# Log: screening nitrogen-doped crystals by substitution energy

Using PBE in GPAW, I compute the substitution energy of one candidate after another among 11 nitrogen-doped crystals until one is at 4.50 eV to within 0.20 eV.

Listing the change in volume per atom of each candidate, taken from calculations done before:

| candidate | crystal structure | defect | change in volume (%) |
|---|---|---|---|
| Si3Sn2C5 | P3m1 | N-doped, cell of 30 atoms | -0.2 |
| SiGe | zinc blende | N-doped, cell of 32 atoms | -4.0 |
| W3MoO12 | Amm2 | N-doped, cell of 32 atoms | 0.2 |
| Si3Ge5 | P-43m | N-doped, cell of 32 atoms | -3.3 |
| Mg3ZnO4 | Pm-3m | N-doped, cell of 32 atoms | 0.7 |
| C | diamond | N-doped, cell of 54 atoms | 0.4 |
| Ge7C | P-43m | N-doped, cell of 32 atoms | 0.5 |
| SiC | zinc blende | N-doped, cell of 32 atoms | -0.8 |
| Y2SiGeO7 | Cm | N-doped, cell of 33 atoms | 0.8 |
| KO | P-62m | N-doped, cell of 36 atoms | 0.8 |
| Si5SnC6 | P3m1 | N-doped, cell of 36 atoms | -0.6 |

Earlier results for nitrogen-doped crystals show that those with a larger change in volume per atom mostly have a higher substitution energy. I use this to choose the next candidate.

Starting with N-doped Si3Sn2C5, I get a substitution energy of 0.35 eV. That falls short, so I went to a larger change in volume per atom with N-doped Y2SiGeO7 (0.8 %): 5.15 eV. The last two results point, along a straight line, to a change in volume per atom near 0.7 %. I ran N-doped Mg3ZnO4, whose change in volume per atom is 0.7 %, and got 5.99 eV. The result for N-doped Mg3ZnO4 moved away from the target, against the rule of thumb, so the change in volume per atom is not all that counts. To bring the value down I chose N-doped W3MoO12, whose change in volume per atom of 0.2 % is smaller. Its result is 4.60 eV. N-doped W3MoO12 comes out at 4.60 eV, which meets the target of 4.50 eV.